We ask at which share of Si replaced by Ge the volume per atom of Si3N4 (Fd-3m) reaches 9.88 Å³, within 0.06 Å³, and answer this with PBEsol calculations in GPAW. It should be kept in mind that the calculations were restricted to 0, 33.3, 66.7, 83.3 and 100 %.

At 33.3 %, the initial run returns 8.88 Å³. That falls short of the target. To learn which way the value moves, a second run is made at 0 %, yielding 8.36 Å³. The last two runs, joined by a straight line, point to roughly 97 %. At 100 %, the closest setting available, the value is 10.02 Å³. The target lies between the results at 33.3 % and 100 %, so the next run is at 83.3 %, between the two. It gives 9.73 Å³. No available setting meets the target of 9.88 Å³ within the tolerance. The results for the neighbouring settings 83.3 % and 100 % bracket it, but both miss. Of the two, 100 % comes closest, giving 10.02 Å³, and linear interpolation places the target at roughly 92 %.